For GaP (wurtzite), we look for the strain along [11-20] under uniaxial stress at which the volume per atom comes to 21.28 Å³, within 0.02 Å³. Each run is a calculation with rVV10 in VASP 6.6.1. Calculations are available only at the following settings: -1.2, 0, +1.2 and +2.4 %.

Our starting point is 0 %, which gives 21.12 Å³.

The value so far is too low. Since stretching a crystal usually gives it more volume, the next setting should lie on the side this indicates, so we try +1.2 %. It gives 21.27 Å³.

The result lies within the tolerance, so no further runs are needed.